We want the strain along [010] under uniaxial stress that brings the mean nearest-neighbour distance of Al4Ga4As5P3 (Pm) to 2.3940 Å, with a tolerance of 0.0005 Å. To find it, we run calculations with PBEsol in the unnamed code at several settings. Keep in mind that results can be obtained for -1.6, -0.8, 0, +0.8 and +1.6 % only, so those are the settings we can check.

At 0 %, the first calculation gives 2.3969 Å. The current value is too high, and stretching a crystal usually moves its atoms apart. Both together point to −1.6 % as the next setting. Running it gives 2.3903 Å. Using a linear estimate through the last two points gives about −0.70 %. The nearest setting is −0.8 %, and there the value is 2.3939 Å. This is within the tolerance, so the search ends here.

All of the runs so far are collected in the following table, listed in the order they were made.

```
strain (%),mean nearest-neighbour distance (Å)
0,2.3969
-1.6,2.3903
-0.8,2.3939
```